# Which of the point defects in crystals that contain niobium has the wanted change in volume per atom

Here we search 11 point defects in crystals that contain niobium for a change in volume per atom of 2.9 %, allowing 0.4 %. The calculations use rev-vdW-DF2 in CP2K 2026.2 and treat one candidate at a time.

Before starting, it helps to recall the distance to the site's neighbours of the candidates, known from earlier calculations:

| candidate | crystal structure | defect | mean distance to neighbours (Å) |
|---|---|---|---|
| Hf3Nb2Al3 | P6_3/mcm | 25% Sc | 2.81 |
| NbGeC2 | P3m1 | 25% Ta | 2.06 |
| NbC | rock salt | 12.5% N | 2.29 |
| TaNb3N4 | P-6m2 | W-doped, cell of 32 atoms | 2.19 |
| NbSnSeS3 | P3m1 | Ta-doped, cell of 24 atoms | 2.51 |
| Hf2TaNbC4 | P2/m | 25% B | 2.30 |
| Ta3NbN4 | Cmm2 | 25% S | 2.36 |
| Nb4AsP3 | C2 | 25% Hf | 2.62 |
| NbMoS4 | P-6m2 | 25% Bi | 3.03 |
| Nb2AsP | Imm2 | 20% Si | 2.61 |
| HfNbS4 | P-3m1 | 25% Bi | 3.07 |

In earlier results for point defects in crystals that contain niobium, crystals whose distance to the site's neighbours is larger mostly have a change in volume per atom that is larger. This gives us a reasonable order in which to try the candidates. The first candidate is HfNbS4 with 25% Bi, and its change in volume per atom comes out as 10.8 %. Since the value is too high, the next candidate should have a smaller distance to the site's neighbours. We take Nb2AsP with 20% Si, with 2.61 Å, which gives 0.6 %. From a linear estimate based on the last two runs, the target should lie at a distance to the site's neighbours near 2.71 Å. The closest candidate left is Nb4AsP3 with 25% Hf, with 2.62 Å. Its result is 3.0 %. This is close enough to the target, so we have found the crystal in question.